**Screening films with (100) faces for a prescribed net spin moment per atom**

Among 15 films with (100) faces, we look for one with a net spin moment per atom of 1.8 μB within 0.1 μB. The net spin moment per atom is calculated for one candidate at a time with r2SCAN in the unnamed code. Structure relaxation had been done separately with PBEsol. We list the density of states near the Fermi level of the candidates in the table below. The values are taken from earlier calculations.

```
candidate          crystal structure                     film  DOS within 0.2 eV of the Fermi level (states/eV per atom)
FeNi(100)                         C2                    8.1 Å                                                      0.645
LaYMn2As2(100)                     –    8 Å, Y at the surface                                                      0.856
Fe2Ni(100)                      C2/m                    6.1 Å                                                      0.773
Ti3Cr2N5(100)                   C2/m                   17.0 Å                                                      0.297
Fe3Co4Ni6Cu2(100)                  –  11 Å, Cu at the surface                                                      0.807
Mn2PtRuP2(100)                Pmn2_1                    3.6 Å                                                      0.455
V2SeO3(100)                        –   9 Å, Se at the surface                                                      0.314
MnP(100)                        Pnma                   10.3 Å                                                      0.486
CaRuO3(100)                     Pnma                   11.1 Å                                                      0.213
FeCoB2(100)                    I-4m2                    7.3 Å                                                      0.500
CoRh(100)                          –   8 Å, Co at the surface                                                      0.912
CoNiCu(100)                     I4mm                    3.7 Å                                                      0.993
Mg3Fe3Br2F10(100)                  –  10 Å, Br at the surface                                                      0.426
Fe2Co4Ni(100)                      –  10 Å, Co at the surface                                                      0.787
Mn2Fe2Co(100)                   C2/m                   17.2 Å                                                      0.735
```

The choice of candidates is guided by earlier results for films with (100) faces. In these, the net spin moment per atom is mostly larger when the density of states near the Fermi level is higher. The search starts with CaRuO3(100), which gives 0.4 μB. The result is below the target. A higher density of states near the Fermi level is chosen next: Mn2Fe2Co(100), with 0.735 states/eV per atom, which gives 2.2 μB. From a straight line through the last two results, the target lies at a density of states near the Fermi level of about 0.619 states/eV per atom. The next candidate is FeNi(100), with 0.645 states/eV per atom. Its result is 1.8 μB. This value is within the tolerance. The search ends with this crystal, after three runs.